This section determines the biaxial strain in the (001) plane at which ZrHf4N5 (I4/mmm) has a strain normal to the plane of 0.38 %, to within 0.08 %, using LDA calculations in VASP 6.6.1. I could run the calculations only at the following settings: -2, -1, +1 and +2 %.

The starting point was −2 %, where the value came out as 0.73 %.

The last result was too high, and because a crystal that is stretched in a plane usually gets thinner across it, the following run used −1 %. It returned 0.38 %. The result meets the target of 0.38 % within the tolerance, which ended the search after two runs.